## Finding the biaxial strain in the (001) plane at which CdHg5Te6 (C2) reaches a given effective hole mass

This search looked for the biaxial strain in the (001) plane that brought the effective hole mass of CdHg5Te6 (C2) to 0.732 mₑ, with a tolerance of 0.005 mₑ, using GLLB-SC in GPAW. These calculations started from structures that had already been relaxed with PBE. Runs were possible only at the following settings: 0, +1, +2 and +3 %.

A first calculation was made at 0 %. The result was 0.629 mₑ. A value that was too low came from the first run, which had used the setting at the end of the range. The search therefore continued with +1 % on the only side left, and this run gave 0.658 mₑ. The last two runs, joined by a straight line, pointed to about +3.6 %. At +3 %, the closest available setting, the result was 0.734 mₑ. The tolerance was met at this point, and the search ended.